Using GPAW with HSE06@PBE, I determine at which biaxial strain in the (0001) plane the band gap of Si5GeC6 (P3m1) is 2.21 eV, to within 0.02 eV. The geometries had been relaxed with PBE before I ran these calculations. The set of settings I can compute is fixed to -4.5, -3, -1.5 and 0 %, and no other setting can be checked.

My first calculation is at 0 %, with a result of 2.68 eV. Because the starting setting was already at the edge of the range and its result was too high, the search can only move in one direction. I take -3 % and obtain 2.43 eV. Drawing a straight line through the last two runs puts the target at roughly -5.6 %. I take -4.5 %, the nearest available, and get 2.21 eV. This is close enough to 2.21 eV, so no further run is needed.